I am looking for a crystal among 12 cadmium-doped crystals whose change in volume per atom is 1.15 %, within 0.08 %. Each candidate is calculated in turn with PET-OMAD-S in UPET 0.3.1. For each candidate, the table below lists the distance to the site's neighbours from earlier calculations.

```
candidate   crystal structure                                                                defect  mean distance to neighbours (Å)
Ga2InN3                  P3m1                                            Cd-doped, cell of 36 atoms                             2.18
NaAu2             cubic Laves                                            Cd-doped, cell of 24 atoms                             3.24
Ag3Bi              Cu3Au type                                            Cd-doped, cell of 32 atoms                             2.94
Al8NiCuMo2             P4/mmm                                            Cd-doped, cell of 24 atoms                             2.86
LiAg2AsO4               I-42m                                            Cd-doped, cell of 32 atoms                             2.26
ScTaPd6                P4/mmm                                            Cd-doped, cell of 32 atoms                             2.83
Cu2HgSiTe4              I-42m                                            Cd-doped, cell of 40 atoms                             2.82
Mg3Zn2O5               I4/mmm                                            Cd-doped, cell of 50 atoms                             2.25
Mg3Au                P6_3/mmc  Cd-doped, −0.8% biaxial strain in the (0001) plane, cell of 32 atoms                             2.95
Zn2TeSe                  P3m1                                            Cd-doped, cell of 36 atoms                             2.68
AlAs                rock salt                                            Cd-doped, cell of 32 atoms                             2.73
InRh                CsCl type                                            Cd-doped, cell of 32 atoms                             2.79
```

For cadmium-doped crystals, those whose distance to the site's neighbours is larger have mostly had a change in volume per atom that is smaller, according to earlier results. That guides which candidate comes next.

1. The calculation for Cd-doped Mg3Au, the first candidate, gives -0.10 %.
2. The result is below the target. I turn to a crystal with a smaller distance to the site's neighbours, Cd-doped Zn2TeSe (2.68 Å), which gives 1.17 %.

So this is the crystal that fits the target of 1.15 %. The search ends after two runs.